Problem: find the biaxial strain in its plane for which the mean nearest-neighbour distance of NbWS4 (single layer) is 2.4303 Å, within 0.0010 Å. Method: calculations with CHGNet 0.3.0, carried out in the chgnet package. Only the settings 0, +1, +2 and +4 % are available for the runs, so the answer has to be one of these.

A first run is made at +1 %, and it gives 2.4324 Å.

It is known that stretching a crystal usually moves its atoms apart. Since the value so far is too high, this points the search toward 0 %, and that setting gives 2.4276 Å. The closest result is the one for +1 %, at 2.4324 Å, but it is still outside the tolerance. The target of 2.4303 Å lies between the results for the neighbouring settings 0 % and +1 %, and a straight line between those two results reaches it at about +0.6 %.